Target: a band gap of 1.927 eV, within 0.080 eV. Candidates: 11 crystals of space group Amm2. Method: AM05 in SIESTA, one candidate per run.

Earlier calculations give the mean nearest-neighbour distance of each candidate:

| candidate | mean nearest-neighbour distance (Å) |
|---|---|
| Zn2Pb6Te5Se3 | 2.9463 |
| ZrHf3N2 | 2.2178 |
| NaNbO3 | 2.0240 |
| NbPb2BiO6 | 2.0789 |
| Ni2Pt4Si3 | 2.3857 |
| Cu2BrCl | 2.5586 |
| ZnCd3Se4 | 2.5410 |
| ZrHfTi2O8 | 1.9805 |
| Cd3PbSe4 | 2.6942 |
| RbNbO3 | 2.0856 |
| ZnCd3Te3Se | 2.6392 |

For crystals of space group Amm2, mean nearest-neighbour distance and band gap mostly move in opposite directions in earlier results. A larger mean nearest-neighbour distance therefore suggests a smaller band gap. A first calculation, for Zn2Pb6Te5Se3, gives 0.000 eV. Since this is too low, a crystal with a smaller mean nearest-neighbour distance is taken next: Ni2Pt4Si3, with a mean nearest-neighbour distance of 2.3857 Å, which gives 0.000 eV. Below the target, the search moves to a smaller mean nearest-neighbour distance and takes ZrHfTi2O8 (1.9805 Å). This gives 2.367 eV. The last two results suggest, by a linear estimate, a mean nearest-neighbour distance of about 2.0558 Å. NbPb2BiO6 is closest among those left, at 2.0789 Å. It yields 1.688 eV. By a straight line through the last two points, the target lies near a mean nearest-neighbour distance of 2.0443 Å. We take NaNbO3, with 2.0240 Å, and obtain 1.892 eV. It meets the target within the tolerance. The search ends after five runs.